Tuning the band gap of CsGeCl3 (R3m) by biaxial strain in the (0001) plane

At which biaxial strain in the (0001) plane does CsGeCl3 (R3m) reach a band gap of 2.120 eV, within 0.010 eV? We answer this with WC calculations in PySCF. Structural relaxation was done separately, with PBE. The available settings are -1.5, -0.75, 0, +0.75 and +1.5 %, and runs are limited to these.

The first run, at 0 %, gives 1.989 eV. The value is below the target. With only one point, the direction is unclear, so we try +1.5 % and get 2.115 eV. Since this falls within the tolerance, no further run is needed.